At which biaxial strain in the (010) plane does the density of GaIn4Sb4P (Cm) reach 5.578 g/cm³, to within 0.010 g/cm³? Calculations with PET-MAD-S 1.6+D3(BJ) in UPET are used to find out. The choice of settings is limited to -2, -1, 0, +1 and +2 %, and no further values can be calculated.

Starting at +2 %, we obtain 5.442 g/cm³.

So far the result is too low. Given that stretching a crystal usually lowers its density, the setting on the side indicated is 0 %, and it yields 5.581 g/cm³.

The result falls within the tolerance, so no further runs are needed. In all, two runs were made.